### Locating a target minimum direct gap within a set of crystals that contain oxygen

The aim was to identify, among 13 crystals that contain oxygen, a crystal whose minimum direct gap is 4.82 eV to within 0.10 eV, with each candidate calculated in turn by PBE in Quantum ESPRESSO 7.5.

For each candidate, the table below gives the formation energy obtained in earlier calculations.

```
candidate                  formation energy (eV/atom)
La3ScO6 (Cm)                                   −3.373
ZrHfGe2O8 (I-4)                                −2.555
LiScN2O7 (C2)                                  −0.934
CaZnCd2O4 (P3m1)                               −1.515
LaGaO3 (cubic perovskite)                      −2.579
TiCu2WO6 (R3)                                  −1.759
YTaO4 (Cmmm)                                   −3.132
Lu2ScAlO6 (R3)                                 −3.395
ZrHfGe2O8 (Cm)                                 −2.445
Li2NbPO6 (R3)                                  −2.248
Ba4Sb2O (I4/mmm)                               −1.539
LuGa3O6 (R3)                                   −2.223
BaSn2PbO6 (Pmm2)                               −1.707
```

The choice among the candidates is guided by earlier results for crystals that contain oxygen, in which a higher formation energy mostly came with a smaller minimum direct gap. We began with ZrHfGe2O8 (Cm), whose minimum direct gap comes out as 3.14 eV. The value lies below the target, and the next candidate, La3ScO6, has a lower formation energy of −3.373 eV/atom. It yields 3.22 eV. Since the result falls short of the target, we moved to a lower formation energy and calculated Lu2ScAlO6 (−3.395 eV/atom), obtaining 4.81 eV. This crystal is therefore the one that was looked for, and the search ends after three runs.